The aim of this series of runs is to find the biaxial strain in the (001) plane at which the volume per atom of LaCuSeO (P4/nmm) reaches 18.33 Å³, within 0.03 Å³. Each run is a PBE calculation in CP2K 2026.2. The settings available for runs are -2, -1, 0, +1 and +2 %, and each run uses exactly one of them.

A first calculation at +1 % returns 18.80 Å³. The result up to here was too high. Given that stretching a crystal usually gives it more volume, the appropriate next setting was 0 %, and it gave 18.64 Å³.

A linear estimate from the last two runs places the target near -1.9 %, so the next run is made at the nearest available setting, -2 %. It yields 18.31 Å³. That result lies close enough to the target of 18.33 Å³, and no further runs were needed.